The question is which of 9 crystals of space group P2/m has a longitudinal speed of sound equal to 4.5 km/s to within 0.1 km/s. Candidates are calculated one after another with MACE-MPA-0, using MACE.

For each candidate, the volume per atom from earlier calculations is as follows.

```
candidate	volume per atom (Å³)
Ba4SnPbO8	18.15
KYSO	22.47
Cu3AuSn4	20.55
In2NiCu	18.34
YScAlN3	11.61
NiPtRu2	13.72
Fe2NiPt	12.88
Co8PdRu	11.80
LuSc2InN4	12.18
```

Selection rule, valid for crystals of space group P2/m: a larger volume per atom mostly indicates a lower longitudinal speed of sound, according to earlier results. Starting with LuSc2InN4, the calculation yields a longitudinal speed of sound of 7.0 km/s. The value is too high. Ba4SnPbO8, with its larger volume per atom of 18.15 Å³, is calculated next and yields 4.3 km/s. Below target. Selecting a smaller volume per atom: NiPtRu2, volume per atom 13.72 Å³, result 5.7 km/s. Outcome: no match. Expected range of volume per atom, derived from the results so far and the search rule: 13.72 Å³ to 18.15 Å³. Untried candidates within this range: none. Closest computed value: 4.3 km/s, for Ba4SnPbO8. Runs performed: three runs.